Finding the pressure that gives ZnSe (zinc blende) a chosen density

Our task is to find the pressure that brings the density of ZnSe (zinc blende) to 5.288 g/cm³, within 0.008 g/cm³. Each trial is a calculation with MACE-MPA-0+D3(BJ), run in MACE 0.3.16. The choice is restricted. Runs are possible at 0, 0.5, 1 and 2 GPa, and not at values in between.

We start at 1 GPa. The result is 5.328 g/cm³. Here the result is too high. Since pressure raises the density, we can tell where to look rather than guess. The next run uses 0.5 GPa, and it yields 5.290 g/cm³. This meets the target of 5.288 g/cm³ within the tolerance. The search took two runs.